# Mg2ZnO3 (I4/mmm): finding the shear strain between [001] and [110] that gives a chosen minimum direct gap

Which shear strain between [001] and [110] brings the minimum direct gap of Mg2ZnO3 (I4/mmm) to 4.05 eV, within 0.01 eV? Calculations with r2SCAN, carried out in VASP, settle this. The crystal structures had been relaxed beforehand with a different method, PBEsol. Calculations can be run only at the settings 0, +1.5, +3 and +4.5 %.

A first calculation at 0 % gives 4.15 eV.

With the first run at the edge of the range and its value too high, one side of the range is closed. The next run is at +3 %. Its value is 4.05 eV.

The tolerance is satisfied. The search therefore ends.